Density of BaO2 (I4/mmm) as a function of biaxial strain in the (001) plane

We asked at which biaxial strain in the (001) plane the density of BaO2 (I4/mmm) reaches 5.76 g/cm³, to within 0.02 g/cm³, and answered this with PBEsol calculations in VASP 6.6.1. The setting can take only the values -2.4, -1.2, 0, +1.2 and +2.4 %, and no other values were available for the calculations.

We started at 0 %, which gives 5.85 g/cm³. At this point the value is too high. It is known that stretching a crystal usually lowers its density. Following this, we chose +2.4 %, which gives 5.64 g/cm³.

A straight line through the last two runs reaches the target at about +1.0 %. The nearest available setting is +1.2 %, which gives 5.75 g/cm³. This value is close enough to the target of 5.76 g/cm³, and no further runs are needed.